Minimum direct gap of BaSrTi2O6 (Imm2) as a function of strain along [100] under uniaxial stress

For BaSrTi2O6 (Imm2), the minimum direct gap is to be brought to 2.064 eV, within 0.009 eV, by choice of strain along [100] under uniaxial stress. Each run is a calculation with PBEsol in Quantum ESPRESSO. The calculations are restricted to the settings -1.2, 0, +1.2 and +2.4 %.

At +2.4 %, the first run yields 2.135 eV. The first run lies at a limit of the range, and its result is too high. Only one direction is left. The run at +1.2 % gives 2.064 eV. This meets the target 2.064 eV within the tolerance. The search ends, having taken two runs.